To find a crystal with a density of 16.89 g/cm³, within 0.50 g/cm³, among 13 crystals of two elements, we calculate the density of the candidates one by one, with PET-OMat-S in UPET.

We already know the mean atomic mass of all candidates, as follows.

```
candidate  structure  mean atomic mass (u)
MnAl2         P4/mmm                 36.30
LiAu            R-3m                101.95
TiTa            P3m1                114.41
Ir5B4       P6_3/mmc                111.59
Co7Pd           Fmmm                 64.87
Fe4Co           R-3m                 56.46
ZrS2          Pca2_1                 51.78
Pt2B            Pnnm                133.66
HfSi       NiAs type                103.29
TiAs        P6_3/mmc                 61.39
Fe2Ni3          Immm                 57.55
InSb            Immm                118.29
FeCo            P2/c                 57.39
```

Earlier results for crystals of two elements show that those with a higher mean atomic mass mostly have a higher density, and this guides the choice.

For MnAl2, the first candidate, the density is 3.77 g/cm³. The result falls short of the target. Next comes Pt2B, with a higher mean atomic mass of 133.66 u, and it gives 16.67 g/cm³. Pt2B meets the target with 16.67 g/cm³, after two runs.